The aim is to find, by calculation with PBE in VASP, the strain along [100] under uniaxial stress for which the mean nearest-neighbour distance of Si5GeN8 (Pm) equals 1.7444 Å within 0.0005 Å. Calculations are available at -2, -1, 0, +1 and +2 % and at no other settings.

A first calculation is made at −1 % and returns 1.7470 Å. It is known that stretching a crystal usually moves its atoms apart. Given a value that is too high, the search turns to −2 %, where the result is 1.7446 Å. This lies within the tolerance of the target, and the search ends after two runs.